### A search of films with (100) faces that contain oxygen for a target band gap

In this example we ask which of 11 films with (100) faces that contain oxygen has a band gap of 1.365 eV, within 0.100 eV. The band gap is calculated for one candidate at a time, using HSE06 in the unnamed code. Before we begin, it is helpful to see the mean nearest-neighbour distance of each candidate. The values in the table come from earlier calculations.

| candidate | crystal structure | film | mean nearest-neighbour distance (Å) |
|---|---|---|---|
| Ca2PtO4(100) | Pbam | 11.4 Å | 2.0831 |
| BaY2NiO5(100) | Immm | 3.7 Å | 2.1691 |
| LaZnPO(100) | P4/nmm | 6.0 Å | 2.3218 |
| Zn2GaNO2(100) | Cmc2_1 | 9.6 Å | 1.9109 |
| HfO2(100) | P2_1/c | 15.1 Å | 2.0458 |
| Ba2ZrO4(100) | I4/mmm | 8.3 Å | 2.2161 |
| Ba2Cu2O3(100) | C2/m | 6.5 Å | 1.9748 |
| Bi2SO2(100) | Pnnm | 3.8 Å | 2.2301 |
| Sr3SiO(100) | Pnma | 14.1 Å | 2.6390 |
| Pb3O4(100) | Pbam | 6.8 Å | 2.1933 |
| ZnGeO3(100) | Pnma | 5.1 Å | 1.8457 |

Earlier results for films with (100) faces that contain oxygen show that those with a larger mean nearest-neighbour distance mostly have a smaller band gap. We use this trend to guide our choice.

To begin with, we calculate Ca2PtO4(100) and find a band gap of 1.624 eV. The result exceeds the target. Following the rule of thumb, we move to a larger mean nearest-neighbour distance and calculate BaY2NiO5(100), whose mean nearest-neighbour distance is 2.1691 Å. The result is 3.511 eV. This is a step in the wrong direction, although the rule of thumb suggested otherwise. The mean nearest-neighbour distance is clearly not all that counts, as the case of BaY2NiO5(100) shows. We are above the target, so we look for a larger mean nearest-neighbour distance. The choice falls on Sr3SiO(100), with 2.6390 Å, which gives 0.422 eV. We are below the target, so we look for a smaller mean nearest-neighbour distance. The choice falls on LaZnPO(100), with 2.3218 Å, which gives 1.344 eV. This crystal meets the target within the tolerance, which concludes the search.